Search over pressure for a prescribed band gap in Ta2O5 (I4/mmm)

The aim is to find the pressure at which the band gap of Ta2O5 (I4/mmm) equals 1.675 eV to within 0.006 eV. Calculations were performed with PBEsol in VASP 6.6.1. Atomic positions and cell parameters were taken from earlier relaxations with PBE. Within this data set, the setting takes the values 0, 1.5, 3, 4.5 and 6 GPa only.

Starting at 6 GPa, the calculation gives 1.686 eV.
A value that is too high at the very end of the range leaves only the settings on one side to be tried, and the search accordingly moved to 3 GPa, where the result was 1.626 eV.
With the target between the values at 3 GPa and 6 GPa, the next setting is 4.5 GPa. The result is 1.655 eV.
The search ends without a setting within the tolerance. The target of 1.675 eV falls between the results at 4.5 GPa and 6 GPa, which are neighbours. Of these, 6 GPa comes closest with 1.686 eV. A linear estimate puts the target at about 5.5 GPa.